I wanted to find, among 13 crystals that contain gallium, one with a band gap of 0.79 eV give or take 0.10 eV. Each candidate was calculated in turn with PW91 in SIESTA 5.4.2.

From earlier calculations I already had the mean nearest-neighbour distance of each candidate:

| candidate | structure | mean nearest-neighbour distance (Å) |
|---|---|---|
| GaCuO2 | P6_3/mmc | 1.91 |
| AlGaB2N4 | Cm | 1.68 |
| LaGa2 | P6/mmm | 2.79 |
| AlGaO3 | Cm | 1.85 |
| Ga2Pt | antifluorite | 2.61 |
| YGaN2 | P-4m2 | 2.10 |
| Al4Ga3Sb5As2 | R3m | 2.62 |
| GaInBiAs | R3m | 2.63 |
| Ga4SbAsP2 | I-4 | 2.45 |
| Ga4Ni3Pt | R3 | 2.45 |
| GaInP2 | P3m1 | 2.45 |
| ZnGaTlO4 | R3m | 2.03 |
| GaSbP2 | P3m1 | 2.48 |

Among crystals that contain gallium, a larger mean nearest-neighbour distance has mostly gone with a smaller band gap in earlier results. I relied on that when picking candidates. I started with ZnGaTlO4, which gives 0.23 eV. That is too low. The next candidate has a smaller mean nearest-neighbour distance. It is AlGaO3, at 1.85 Å, and it gives 2.78 eV. The straight line through the last two points hits the target around a mean nearest-neighbour distance of 1.99 Å. GaCuO2 is closest among the rest, with 1.91 Å, and gives 0.75 eV. This crystal is the one I was searching for.